We have 9 crystals of space group C2 and want one with a band gap of 2.1 eV, give or take 0.1 eV. The band gap is calculated with PBE, using VASP 6.6.1, for one crystal at a time. The structures used here had already been relaxed with another method, PBEsol. For every candidate we already know the mean atomic mass, as the following table shows.

```
candidate    mean atomic mass (u)
LaYAg2W4O16                  59.8
MnCrP8                       35.5
Te11Se                      123.5
LiAgP2Se6                    65.1
SnSiO4                       35.1
TiSi3O8                      21.7
LiAgP2S6                     36.9
LiAgP2Te6                    94.2
Ti2FeSeS2                    49.1
```

Among crystals of space group C2, a higher mean atomic mass has mostly gone with a smaller band gap in earlier results. This tells us where to look first.

The search starts at Ti2FeSeS2, and the band gap we obtain is 0.0 eV. We fell short, so next comes TiSi3O8, whose mean atomic mass of 21.7 u is lower. Its result is 4.4 eV. A straight line through the last two results puts the target at a mean atomic mass of about 36.0 u. Of the candidates left, MnCrP8 comes nearest, with 35.5 u, and it gives 0.0 eV. The linear estimate gives a mean atomic mass of about 28.9 u. The nearest candidate left is SnSiO4, whose mean atomic mass is 35.1 u, and its result is 2.6 eV. After four runs, the search ends without a match. The results so far, together with the rule that guided the search, place the wanted crystal at a mean atomic mass between 35.1 u and 35.5 u, but none of the untried candidates falls in that range. The closest result was that of SnSiO4, at 2.6 eV.